At which pressure does Al2Fe4Co (R-3m) reach a lattice parameter c of 17.2412 Å, within 0.0090 Å? Runs with PBEsol in VASP 6.6.1 answer this. The available settings are 0, 2, 4 and 6 GPa, and no others can be run.

The first calculation, at 0 GPa, returns 17.3099 Å. Current result: too high. Because pressure usually shortens the lattice parameters, 4 GPa is the setting to try next. The run gives 17.1823 Å. The last two runs put the target at about 2.2 GPa on a straight line. The closest setting, 2 GPa, gives 17.2451 Å. This is within tolerance of the target, so the search ends.

All runs described above are listed below in the order they were made.

```
pressure (GPa),c (Å)
0,17.3099
4,17.1823
2,17.2451
```